Finding the biaxial strain in the (0001) plane that gives TiSi2C3 (P3m1) the wanted band gap

Task: find the biaxial strain in the (0001) plane at which the band gap of TiSi2C3 (P3m1) reaches 2.133 eV, within 0.010 eV. We answer this with HSE06 calculations in Quantum ESPRESSO. Before these calculations, the structures were relaxed with a different method, PBEsol. Pick the setting from this list: -1.5, -0.75, 0, +0.75 and +1.5 %. Other values cannot be run.

The search starts at 0 %, with a result of 2.075 eV. The result is below the target. To find the direction, we run at -0.75 %. This gives 2.009 eV. We draw a straight line through the last two results. It meets the target at about +0.66 %. We run at +0.75 %, the closest setting we have, and get 2.132 eV. The result is within the tolerance. The search is done.